# Finding the biaxial strain in the (0001) plane that gives SnPbO2 (R3m) the wanted strain normal to the plane

The task here is to find the biaxial strain in the (0001) plane at which SnPbO2 (R3m) has a strain normal to the plane of 1.8 %, allowing 0.3 % either way. The calculations use PBE in GPAW 26.7.0. The settings at which I am able to carry out runs are -3, -1.5, +1.5 and +3 %.

I start with a run at +1.5 % and obtain -1.7 %.

My result is too low at this point. Since a crystal that is stretched in a plane usually gets thinner across it, the next setting should be -1.5 %. It gives 1.6 %.

The result is close enough to the target, so I end the search after two runs.